We determine the pressure at which the mean nearest-neighbour distance of Nb2SiC (R-3m) reaches 2.296 Å to within 0.002 Å, using r2SCAN calculations performed with VASP 6.6.1. Runs could be performed exclusively at 0, 5, 10 and 15 GPa, and no intermediate settings were considered.

A first calculation is made at 0 GPa, giving 2.327 Å.
The value obtained so far is too high. Since pressure usually brings the atoms closer together, the next run used 10 GPa, which gave 2.296 Å.
The result agrees with the target of 2.296 Å within the tolerance, which concludes the search.